Finding the strain along [110] under uniaxial stress that gives FeSi (P2_13) the wanted volume per atom

At what strain along [110] under uniaxial stress does the volume per atom of FeSi (P2_13) come to 10.62 Å³ (within 0.01 Å³)? To find out, we ran HSE06 calculations in VASP 6.6.1. Runs can only be done at the following settings: -1.5, 0, +1.5 and +3 %.

We start at 0 % and get 10.52 Å³. The value so far is too low. Since stretching a crystal usually gives it more volume, the next setting to try is +1.5 %, and it gives 10.62 Å³. The target of 10.62 Å³ is met within the tolerance, and the search ends here.